Among 9 crystals of two elements, we look for a density of 3.6 g/cm³, allowing a tolerance of 0.3 g/cm³. The density is computed with vdW-DF-cx in SIESTA, one candidate at a time. The mean atomic mass of each candidate is already known and is listed below.

| candidate | structure | mean atomic mass (u) |
|---|---|---|
| PdCl2 | R-3m | 59.1 |
| YCl3 | C2/m | 48.8 |
| RuSi2 | fluorite | 52.4 |
| HfIr3 | Cu3Au type | 188.8 |
| CuSe | P6_3/mmc | 71.3 |
| GeS2 | P4_2/nmc | 45.6 |
| Co3Ni | P4/mmm | 58.9 |
| ZnCl2 | P4_2/nmc | 45.4 |
| LiF | wurtzite | 13.0 |

In crystals of two elements, as earlier results show, those with a higher mean atomic mass mostly also have a higher density. The search is directed accordingly. A first calculation for Co3Ni yields 9.3 g/cm³. Because this is too high, the search moves to ZnCl2, a crystal with a lower mean atomic mass of 45.4 u. Its result is 3.1 g/cm³. From the last two results, a linear estimate suggests a mean atomic mass of about 46.5 u. We therefore calculate GeS2, whose mean atomic mass of 45.6 u is the closest left, and obtain 3.5 g/cm³. This value agrees with the target of 3.6 g/cm³ within the tolerance, so this crystal is the one looked for.